**Memo: minimum direct gap requirement and candidate selection among crystals that contain lithium**

This memo reports a search among 11 crystals that contain lithium for one with a minimum direct gap of 3.593 eV, to within 0.100 eV. Candidates are calculated one after another with PBEsol using GPAW 26.7.0. The crystal structures had been relaxed with LDA before these calculations. For guidance, the table gives the already known mean atomic mass of every candidate.

| candidate | structure | mean atomic mass (u) |
|---|---|---|
| LiGe3P3 | Pmc2_1 | 45.39 |
| LiGaO2 | R-3m | 27.17 |
| Li5InTeN2 | P4/mmm | 33.90 |
| Li5AlTeN2 | P4/mmm | 24.14 |
| LiNO3 | R-3c | 13.79 |
| Li8GeO6 | P6_3cm | 14.94 |
| LiLaTi4Pb2O12 | I4/mmm | 47.19 |
| Li8SnO6 | P6_3cm | 18.01 |
| SrLiSb | Pnma | 72.11 |
| Sr2LiLaTi4O12 | I4/mmm | 35.23 |
| Ba2LiLaTi4O12 | I4/mmm | 40.20 |

As earlier results for crystals that contain lithium show, a higher mean atomic mass usually means a smaller minimum direct gap. Candidates are chosen with this in mind.

First up is Ba2LiLaTi4O12, at 1.938 eV. The value is below target. A lower mean atomic mass should help, so Li8SnO6 (mean atomic mass 18.01 u) was run next and gives 2.558 eV. Since the result falls short, LiNO3 is chosen for its lower mean atomic mass of 13.79 u. Result: 3.559 eV. The crystal meets the requirement, so no further candidates are checked. Total: three runs.